Sr2HfTiO6 (Amm2): setting the minimum direct gap by means of biaxial strain in the (001) plane

Calculations with BLYP+U in VASP 6.6.1 are carried out at several settings of biaxial strain in the (001) plane in order to determine where the minimum direct gap of Sr2HfTiO6 (Amm2) reaches 3.58 eV, within 0.01 eV. The geometries were taken from an earlier relaxation carried out with r2SCAN. Calculations are available only at the following settings: -1.5, 0, +1.5 and +3 %.

Starting at 0 %, the value obtained is 3.53 eV. Being below the target, this result calls for a second run to show the direction of change. At -1.5 %, the value is 3.59 eV. The deviation from 3.58 eV is within the tolerance. The search is therefore complete after two runs.